## On the biaxial strain in the (0001) plane required for a given in-plane stress of Si2Ge5Sn (R3m)

For Si2Ge5Sn (R3m), the biaxial strain in the (0001) plane is sought at which the in-plane stress comes to 0.97 GPa, within 0.20 GPa. Each run is a calculation with PBE in VASP. The set of settings at which calculations were possible is limited to -1.5, -0.75, +0.75 and +1.5 %.

The first calculation, at +1.5 %, gives 2.03 GPa. The search has so far produced a value that is too high. As more stretching needs more tensile stress, the next run is made at −0.75 %, which returns −1.05 GPa. A straight line through the preceding two runs meets the target at approximately +0.73 %. Since +0.75 % is the nearest setting available, the calculation is made there, giving 1.06 GPa. Since this agrees with the target of 0.97 GPa to within the tolerance, the search concludes after three runs.